**Among crystals that contain arsenic, one crystal with the wanted elastic constant C44**

The task is to find, among 10 crystals that contain arsenic, one whose elastic constant C44 equals 73 GPa to within 2 GPa. Candidates are calculated one after another with PBEsol, using the unnamed code.

Each candidate's volume per atom is known from earlier work of this kind and is shown in the following table.

```
candidate,volume per atom (Å³)
Ga6Sb3As2P (P3m1),25.12
Al4SbAsP2 (I-42m),22.99
Al6AsN5 (P31m),11.94
PtAs2 (Pa-3),17.82
Ga7Sb3As4 (R3m),25.17
AlGaBiAs (P3m1),27.07
Sr2NiCuAs2 (P-6m2),21.32
AlIn3Sb3As (R3m),31.47
B2AsN (P3m1),9.62
In2AsN (P-4m2),20.96
```

For crystals that contain arsenic, earlier work suggests a general tendency: where the volume per atom is larger, the elastic constant C44 is mostly lower. The search makes use of this.

Beginning with AlIn3Sb3As, the elastic constant C44 is found to be 18 GPa. Since the value is too low, the next candidate should have a smaller volume per atom. Sr2NiCuAs2, with 21.32 Å³, gives 37 GPa. Too low, then. Moving to a smaller volume per atom leads to Al6AsN5 (11.94 Å³), for which the calculation returns 84 GPa. Since the value is too high, the next candidate should have a larger volume per atom. PtAs2, with 17.82 Å³, gives 74 GPa. This crystal is therefore the one sought, and the search ends here.